### Searching crystals that contain magnesium for a target elastic constant C12

I ask which of 14 crystals that contain magnesium has an elastic constant C12 of 87 GPa, within 3 GPa, and calculate the elastic constant C12 one candidate at a time with PET-OMAD-S in UPET.

From earlier calculations, I have the following values of volume per atom for the candidates.

```
candidate                 volume per atom (Å³)
MgAgBi (half-Heusler)                   24.332
MgSe (R3m)                              26.154
Li3Mg (Fm-3m)                           19.911
KMgF3 (cubic perovskite)                12.719
MgZrOs2C4 (P4mm)                        11.890
Mg6WSO12 (R-3)                          10.161
MgZrGaRu (F-43m)                        16.550
MgZnBeTe3 (P3m1)                        27.642
LiMgCdPd (F-43m)                        16.468
MgNb3 (Pm-3n)                           17.749
SrMgCuSb2 (P3m1)                        26.667
MgPb2SeS2 (I4/mmm)                      24.060
CaMg2BiAs (P3m1)                        26.099
MgAgSb (half-Heusler)                   22.565
```

Since earlier results for crystals that contain magnesium mostly pair a larger volume per atom with a lower elastic constant C12, I use the volume per atom to pick which candidate to try.

1. I begin with LiMgCdPd and find an elastic constant C12 of 66 GPa.
2. Too low. A crystal with a smaller volume per atom comes next, namely KMgF3 at 12.719 Å³, which gives 39 GPa.
3. KMgF3 does not follow the rule of thumb, indicating that factors other than the volume per atom also count. With the result below the target, I move to Mg6WSO12, whose volume per atom of 10.161 Å³ is smaller. The calculation gives 85 GPa.

The value agrees with 87 GPa within the tolerance, so this crystal is the answer to the search.